This section determines, by PBE+D3(BJ) calculations in SIESTA 5.4.2, the biaxial strain in the (11-20) plane for which the mean nearest-neighbour distance of Mg2GeSnO6 (R3) is 1.989 Å, within 0.001 Å. No settings other than -2, -1, 0, +1 and +2 % are accessible to calculation.

The initial run is made at 0 % and gives 1.984 Å. At this stage the result was too low. It is known that stretching a crystal usually moves its atoms apart. Accordingly, the search moved to +1 %, where the calculated value was 1.987 Å. A linear estimate from the last two runs places the target near +1.7 %. The closest available setting is +2 %, which gives 1.990 Å. This result lies within the tolerance, and the search ended.

The following table gives all runs in order of execution.

\begin{tabular}{lr}
\hline
strain (\%) & mean nearest-neighbour distance (Å) \\
\hline
0 & 1.984 \\
1 & 1.987 \\
2 & 1.990 \\
\hline
\end{tabular}